The biaxial strain in the (010) plane at which the in-plane stress of CuAg11Sn4 (Fmm2) reaches 3.442 GPa, within 0.300 GPa, is sought by calculations with PET-OMAD-S in UPET 0.3.1. Only the settings -3, -1.5, +1.5 and +3 % are available for runs.

At +1.5 %, a value of 1.711 GPa is obtained in the first run.

The value obtained so far is too low. Since more stretching needs more tensile stress, +3 % was run next, and 3.329 GPa was obtained.

With this, 3.442 GPa is reached within the tolerance, and no further setting is tried.